This section finds the pressure that gives FeNi3 (R-3m) a maximum atomic spin moment of 2.326 μB, within 0.008 μB. All runs used PBEsol as implemented in VASP. Only 0, 3, 6, 9 and 12 GPa are available as settings for the runs.

A first calculation at 0 GPa yields 2.370 μB.

Since the first run used an extreme setting and came out too high, the search could only continue in one direction. 6 GPa was next and gave 2.281 μB.

The linear estimate is 3.0 GPa. The nearest setting we can use is 3 GPa. It gives 2.325 μB.

This is within the tolerance, and the search ends.